## Finding the share of Se replaced by S at which Sn3PbSe4 (Pm-3m) reaches the wanted mean nearest-neighbour distance

I wanted to find the share of Se replaced by S at which Sn3PbSe4 (Pm-3m) has a mean nearest-neighbour distance of 3.00 Å (tolerance 0.01 Å), so I ran VASP with r2SCAN at several settings. The settings available to me are 0, 25, 50, 75 and 100 %, and nothing in between.

I started at 50 % and got 2.98 Å. The value was below the target. Since a single run doesn't show the direction, I made a second one at 0 %, which gave 3.03 Å. A linear estimate from the two latest runs gives about 30 %. The nearest available setting is 25 %, and there the result was 3.00 Å. This meets the target of 3.00 Å within the tolerance, and I ended the search after three runs.